Biaxial strain in the (001) plane and the Fermi velocity of AlNi (CsCl type)

At which biaxial strain in the (001) plane does the Fermi velocity of AlNi (CsCl type) reach 7.23 ×10⁵ m/s, within 0.01 ×10⁵ m/s? This is answered by calculations with PBEsol in the unnamed plane-wave code. The setting can take only the values 0, +0.75, +1.5 and +2.25 %, and each run uses one of these.

A first calculation at +2.25 % gives 7.12 ×10⁵ m/s.

Since the first run sat at the end of the available range and fell short of the target, the remaining candidates all lie on one side. +1.5 % is taken next and yields 7.23 ×10⁵ m/s.

The target is reached within the tolerance after two runs, and the search ends here.